The pressure at which Ba2ZrTiO6 (Fm-3m) attains a given minimum direct gap

At what pressure does the minimum direct gap of Ba2ZrTiO6 (Fm-3m) come to 2.304 eV, within 0.007 eV? This is settled by calculations with LDA in GPAW. The crystal structures had been relaxed beforehand with PBE. No settings other than 0, 2.5, 5, 7.5 and 10 GPa were accessible to the calculations.

The first run, at 0 GPa, gives 2.228 eV. The first run, at the extreme end of the available settings, gives a value below the target, so only the settings on one side remain. The next is 5 GPa, which gives 2.300 eV. The search ends at 5 GPa, whose value of 2.300 eV meets the target, after two runs.